Here we have 11 crystals that contain cadmium, and we look for one with an effective electron mass of 0.112 mₑ, within 0.010 mₑ. The effective electron mass is calculated for one candidate at a time with GLLB-SC in GPAW 26.7.0. The crystal structures themselves come from an earlier relaxation with PBEsol, a separate method.

From earlier calculations we already know the band gap of each candidate. Here they are:

```
candidate          band gap (eV)
Mg2Zn3CdS6 (P31m)          3.888
Cd5HgTe5S (Cm)             0.975
CdGeP2 (I-42d)             1.646
ZnCd6S7 (Cm)               2.454
Mg3ZnCd2Se6 (P1)           2.942
Cd3Te2S (Imm2)             1.317
ZnCd5SeS5 (P2)             2.289
SrCdF4 (R-3m)              7.858
Zn8Cd2TeSeS8 (Pm)          1.419
Li2CdSiSe4 (I-4)           4.248
CdPbS2 (P-4m2)             2.214
```

We can use a trend seen in earlier results for crystals that contain cadmium. Those with a larger band gap mostly have a larger effective electron mass, which tells us where to look.

1. For Cd5HgTe5S, the first one we try, the effective electron mass is 0.078 mₑ.
2. Too low. So we look for a larger band gap and choose Zn8Cd2TeSeS8, at 1.419 eV. Its result is 0.180 mₑ.
3. A straight line through the last two results puts the target at a band gap of about 1.123 eV. Of the crystals left, Cd3Te2S comes nearest, with 1.317 eV, and it gives 0.105 mₑ.

That is the crystal we wanted. The search ends here.